# Which biaxial strain in the (001) plane brings AlIn5P6 (Pm) to the desired density

Using PBE in VASP, I searched for the biaxial strain in the (001) plane at which the density of AlIn5P6 (Pm) equals 4.230 g/cm³, within a tolerance of 0.010 g/cm³. As it stands, we can compute results at -2, -1, 0, +1 and +2 % and at no other settings.

The first run, at -1 %, gave 4.349 g/cm³. It is known that stretching a crystal usually lowers its density. As the value was too high, the next run used 0 %, and the result was 4.286 g/cm³.

The last two runs, joined by a straight line, suggest about +0.9 %. At +1 %, the nearest setting available, the result was 4.225 g/cm³. As this is within the tolerance, no further runs were needed. The search took three runs in total.